At which thickness of a film with (10-10) faces does the ionisation energy of ZnTe (wurtzite) reach 5.633 eV, within 0.008 eV? I answer this with HSE06@PBE calculations in GPAW. I took crystal structures that had already been relaxed with PBEsol. Runs are available at 3.7, 7.4, 11.1 and 14.8 Å and at no other setting.

My first run, at 14.8 Å, gives 5.608 eV. Because the first setting was already the last one available in its direction, a value that is too low leaves me with one side to search. I pick 7.4 Å and obtain 5.674 eV. With the target between the results at 7.4 Å and 14.8 Å, I go to 11.1 Å next and obtain 5.629 eV. That meets the target: at 11.1 Å, the result is 5.629 eV, after three runs in total.